The question here is at which strain along [11-20] under uniaxial stress the volume per atom of V2Sn2SeS7 (P3m1) comes within 0.02 Å³ of 19.88 Å³. I answered it with PET-OMat-S+D3(BJ) calculations in UPET 0.3.1. Calculations are possible at -2, -1, 0, +1 and +2 % only, and at no other setting.

I started at 0 %, which gives 20.10 Å³.
The current value is too high. From physics, stretching a crystal usually gives it more volume. The next setting is therefore -2 %, and there the value is 19.88 Å³.
This is within the tolerance, so I ended the search here.